To find out which share of Ti replaced by Zr gives TiB2 (P6/mmm) a mean nearest-neighbour distance of 1.95 Å, within 0.01 Å, we carry out a series of PET-OMAD-S calculations in UPET. Calculations are available only at the following settings: 0, 33.3, 66.7 and 100 %.

At 66.7 %, the first run gives 2.01 Å.
Being above the target, this result calls for a second run to find the trend. At 100 % we obtain 2.06 Å.
The last two runs, joined by a straight line, suggest about 27 %. We therefore try 33.3 %, the nearest available setting, which gives 1.98 Å.
From a linear estimate based on the last two runs, the target should be reached near 8 %. The closest setting we can use is 0 %, and it yields 1.95 Å.
This is within the tolerance, so the search ends here after four runs.

To summarise the procedure, the runs are set out below in the order in which they were carried out.

| share replaced (%) | mean nearest-neighbour distance (Å) |
|---|---|
| 66.7 | 2.01 |
| 100 | 2.06 |
| 33.3 | 1.98 |
| 0 | 1.95 |